**Control of the in-plane stress of ZrHfMo2N4 (Pmm2) by the biaxial strain in the (001) plane**

Using SevenNet-0 in SevenNet 0.13.0, we determine the biaxial strain in the (001) plane at which ZrHfMo2N4 (Pmm2) attains an in-plane stress of −7.39 GPa, to within 0.80 GPa. We compute this quantity only at -2, -1, +1 and +2 %.

A first calculation at +1 % gives 3.84 GPa. Because more stretching needs more tensile stress and the present value is too high, we choose −1 % as the next setting. It gives −3.90 GPa. Drawing a straight line through the two latest results places the target at about −1.9 %. At the nearest setting, −2 %, we find −7.57 GPa. The result meets the tolerance, and no further runs are needed.